# Selecting one of the crystals with the rock-salt structure by its transverse speed of sound

One at a time, candidates from 9 crystals with the rock-salt structure are calculated with PET-OMat-S in UPET 0.3.1, until one shows a transverse speed of sound of 1.872 km/s within 0.070 km/s.

The table below lists the volume per atom of every candidate, taken from earlier calculations.

```
candidate  volume per atom (Å³)
SnO                      16.770
YP                       22.811
ZrAs                     20.462
YN                       14.742
CdSe                     23.744
CsF                      28.624
InS                      23.039
HfN                      11.650
LaBi                     36.966
```

For crystals with the rock-salt structure, earlier results suggest that the transverse speed of sound is mostly lower where the volume per atom is larger. The choice of candidates follows this trend.

The first candidate is YN, with a transverse speed of sound of 4.526 km/s.

That is too high, so a crystal with a larger volume per atom comes next: CsF, whose volume per atom is 28.624 Å³. It gives 1.505 km/s.

The value falls short of the target. Next is InS, which has a smaller volume per atom (23.039 Å³), and it gives 1.841 km/s.

That matches the target of 1.872 km/s, and the search stops with this crystal.